### Finding the pressure that gives TaVS5 (I4mm) a desired volume per atom

At which pressure does the volume per atom of TaVS5 (I4mm) come to 30.158 Å³, within a tolerance of 0.100 Å³? To answer this, a series of PBEsol calculations was run in GPAW. Calculations are available only at 0, 1, 2 and 3 GPa, so the answer can be given only in terms of these settings.

The first run, at 0 GPa, gives 31.042 Å³. It is established that pressure lowers the volume per atom. As the value found up to this point is too high, the search continued at 1 GPa, where the calculation gave 30.486 Å³. A straight line through the last two runs reaches the target at about 1.6 GPa. The nearest available setting is 2 GPa, which gives 29.940 Å³. At this point the search stops without success. The results for 1 GPa and 2 GPa enclose the target of 30.158 Å³, yet these neighbouring settings both miss the tolerance. Of the two, 2 GPa comes closest with 29.940 Å³, and a linear estimate between them puts the target at approximately 1.6 GPa.